At which biaxial strain in the (001) plane does the minimum direct gap of KMgF3 (cubic perovskite) reach 9.59 eV, within 0.02 eV? Calculations with HSE06@PBE in GPAW answer this. All calculations use structures relaxed earlier with PBEsol. The available settings are 0, +1, +2 and +3 %. Runs at other settings are not possible.

The search starts at 0 % with a result of 9.83 eV. The first run used an end of the available range and gave a value above the target. Only settings on one side remain, so +1 % is run next. It gives 9.70 eV. The linear estimate from the last two runs is about +1.8 %. The next run uses the nearest available setting, +2 %, and gives 9.59 eV. This meets the target 9.59 eV within the tolerance. The search ends here, after three runs.